The aim is to identify which of 10 crystals of space group I4/mmm has a formation energy of -0.97 eV/atom within 0.07 eV/atom. Candidates are calculated one after another with r2SCAN in the unnamed plane-wave code.

For each candidate, the mean nearest-neighbour distance obtained in earlier calculations is shown below.

| candidate | mean nearest-neighbour distance (Å) |
|---|---|
| Al4Ag | 2.82 |
| TaVGe | 2.56 |
| Zr3CN2 | 2.30 |
| Li2PbSb2O7 | 2.04 |
| LuRu2Si2 | 2.51 |
| Ag8Au | 2.90 |
| InAu3Sb2 | 2.78 |
| ThPt2Ge2 | 2.66 |
| SrGa4 | 2.73 |
| HfAl3 | 2.77 |

The choice of candidates is guided by earlier results for crystals of space group I4/mmm, in which a larger mean nearest-neighbour distance mostly goes with a higher formation energy. A first calculation is made for Li2PbSb2O7, yielding -1.67 eV/atom. The last result falls short of the target. A candidate with a larger mean nearest-neighbour distance is therefore calculated: Zr3CN2 (2.30 Å), which yields -1.69 eV/atom. The result for Zr3CN2 moved away from the target, contrary to the rule of thumb, which shows that the mean nearest-neighbour distance is not the only factor. The search is continued. A larger mean nearest-neighbour distance is sought in the next candidate because the last result lies below the target. This leads to TaVGe, with 2.56 Å, which gives -0.15 eV/atom. From the last two results, a linear estimate points to a mean nearest-neighbour distance of roughly 2.42 Å. Among those left, LuRu2Si2 is closest with 2.51 Å. It returns -0.93 eV/atom. This crystal is therefore accepted as the one looked for, and the search is concluded.